Ge2Sb2Te5 (Cm): which biaxial strain in the (001) plane gives an in-plane stress of -0.990 GPa, to within 0.200 GPa? Calculations with PBE in VASP should answer this. The available settings are -2, -1, +1 and +2 %. No runs are possible between or beyond them.

The first calculation, at +1 %, comes out at 0.772 GPa. As the value is too high and more stretching needs more tensile stress, the search moves to -2 %. This gives -1.849 GPa. Drawing a straight line through the last two points puts the target near -1.0 %. The closest setting on offer is -1 %. Result: -0.874 GPa. That meets the target of -0.990 GPa within tolerance. No further runs needed.